**Finding the pressure at which Rb3CrBr6 (I4/mmm) reaches a target lattice parameter c**

We want the pressure at which Rb3CrBr6 (I4/mmm) has a lattice parameter c of 11.612 Å, give or take 0.040 Å. To find it we run AM05 calculations with SIESTA 5.4.2. Keep in mind, though, that runs are possible at 0, 2, 4 and 8 GPa and nowhere in between.

The first run is at 0 GPa, and it comes out at 11.847 Å. What we have so far is too high. Physics helps here: pressure usually shortens the lattice parameters. Following that, the next setting is 4 GPa, and it gives 11.424 Å.

The linear estimate from the last two runs is about 2.2 GPa. We take 2 GPa, as close as we can get, which gives 11.614 Å. So we have hit the target of 11.612 Å within the tolerance, and it took three runs in total.

If you want the whole sequence at a glance, every run so far is in the table below, in the order it was made.

| pressure (GPa) | c (Å) |
|---|---|
| 0 | 11.847 |
| 4 | 11.424 |
| 2 | 11.614 |